Selection among crystals that contain selenium by transverse speed of sound

The task is to find, among 12 crystals that contain selenium, one with a transverse speed of sound within 0.05 km/s of 1.60 km/s. Each candidate requires a separate Stillinger-Weber calculation in LAMMPS 22 Jul 2025.

Known mean nearest-neighbour distance of the candidates (earlier calculations):

| candidate | mean nearest-neighbour distance (Å) |
|---|---|
| Zn2Cd2Te3Se (Fmm2) | 2.5906 |
| Zn2Cd2TeSe2S (Pmm2) | 2.5012 |
| Zn2TeSe (Pm) | 2.5097 |
| Cd3HgSeS3 (P3m1) | 2.5375 |
| ZnCd2Se3 (P3m1) | 2.5295 |
| Hg4TeSeS2 (Pmm2) | 2.5892 |
| Zn4CdSeS4 (R3m) | 2.3734 |
| ZnCdHg4Te3Se3 (Cm) | 2.6374 |
| Zn3Cd5SeS7 (P3m1) | 2.4400 |
| Zn3Cd5Te2Se2S4 (Cm) | 2.4773 |
| Hg4Te3Se (R3m) | 2.7326 |
| Cd2Hg2Te3Se (Cm) | 2.7121 |

In earlier results for crystals that contain selenium, the transverse speed of sound mostly falls as the mean nearest-neighbour distance rises: a larger mean nearest-neighbour distance goes with a lower transverse speed of sound. The candidates are chosen accordingly.

Hg4Te3Se is calculated first. Its transverse speed of sound is 1.37 km/s.

The value is below the target, which calls for a smaller mean nearest-neighbour distance. Cd2Hg2Te3Se, at 2.7121 Å, gives 1.62 km/s.

The tolerance is met, and this crystal is the one looked for. The search took two runs.